Using LDA in Elk, we calculate the minimum direct gap of 8 crystals of space group P6_3/mmc one at a time until one reaches 0.988 eV, within 0.030 eV. The geometries were taken from an earlier relaxation with r2SCAN+rVV10, a method different from the one used here.

The following list gives the known mean atomic mass for all candidates.

| candidate | mean atomic mass (u) |
|---|---|
| MoTe2 | 117 |
| GeC | 42 |
| WS2 | 83 |
| C | 12 |
| WSe2 | 114 |
| GaN | 42 |
| MoSe2 | 85 |
| WTe2 | 146 |

Earlier results for crystals of space group P6_3/mmc show that those with a higher mean atomic mass mostly have a smaller minimum direct gap, and we use this to guide the choice of the next candidate.

The first candidate is GaN, whose minimum direct gap comes out at 1.715 eV.

The value is too high. A higher mean atomic mass should help, so we take WS2, whose mean atomic mass is 83 u, and obtain 1.750 eV.

This goes against the rule of thumb, since WS2 lands further from the target. Other things than the mean atomic mass matter too, and the search carries on. Since the result is above the target, we turn to a crystal with a higher mean atomic mass, namely WSe2 (114 u). It gives 1.480 eV.

The result is too high, so we pick MoTe2, which has a higher mean atomic mass of 117 u. Its calculation gives 0.996 eV.

This crystal satisfies the target of 0.988 eV, which ends the search.